The aim is to find the biaxial strain in the (0001) plane that brings the band gap of Si5PbN8 (R-3m) to 0.915 eV, within 0.010 eV. This is done by a sequence of calculations with PBEsol in the unnamed plane-wave code. The settings open to calculation are restricted to 0, +1.5, +3 and +4.5 %.

The starting point is 0 %, for which 0.962 eV is found. The first run was made at the outermost setting available, and the value it gave lies above the target. Only settings on one side therefore remain, and the next run is made at +3 %, which gives 0.828 eV. From a straight line through the two most recent results, the target is expected at about +1.1 %. At +1.5 %, the closest setting available, 0.911 eV is obtained. This value lies within the tolerance of the target, so the search is concluded after three runs.